**Screening of crystals of space group Pmm2 for a target formation energy**

It is to be found which of 11 crystals of space group Pmm2 reaches a formation energy of −1.765 eV/atom to within 0.100 eV/atom. For this, SevenNet-0+D3(BJ) calculations in SevenNet are run on one candidate at a time. For each candidate, the mean nearest-neighbour distance has been determined in earlier calculations. These values are collected in the table below.

| candidate | mean nearest-neighbour distance (Å) |
|---|---|
| NaYSO | 2.34 |
| CaHf2PbO6 | 2.12 |
| SrMgHfTiO6 | 2.01 |
| Ca12Si3GeO4 | 2.49 |
| KLaTi2O6 | 2.09 |
| Al2SbAs | 2.53 |
| Ba2ZrTiO6 | 2.15 |
| ZrTiN2Cl2 | 2.21 |
| NaLiTa2O6 | 2.01 |
| SrMgZrHfO6 | 2.10 |
| Ga2SbAs | 2.53 |

The selection is guided by a trend seen in earlier results for crystals of space group Pmm2: where the mean nearest-neighbour distance is larger, the formation energy is mostly higher as well. A first calculation was made for Al2SbAs, giving −0.253 eV/atom. Since the result was too high, ZrTiN2Cl2 was chosen next for its smaller mean nearest-neighbour distance of 2.21 Å. A value of −1.734 eV/atom was obtained. This is the crystal that was looked for, and no further candidates are examined. In total, two runs were required.